The task is to find the share of Ga replaced by Al at which the band gap of ZnGa4CdO8 (F-43m) reaches 2.9 eV, within 0.1 eV. We answer this with PBEsol calculations in VASP 6.6.1. The available settings are 0, 25, 50, 75 and 100 %. Nothing in between can be computed.

We start at 25 % and get 2.3 eV.

Too low so far. To see which way the value moves, we try 0 % and get 2.0 eV.

From the last two runs, a linear estimate puts the target at roughly 75 %. We run at 75 %, as close as we can get, and obtain 2.8 eV.

The result lies within the tolerance, which completes the search.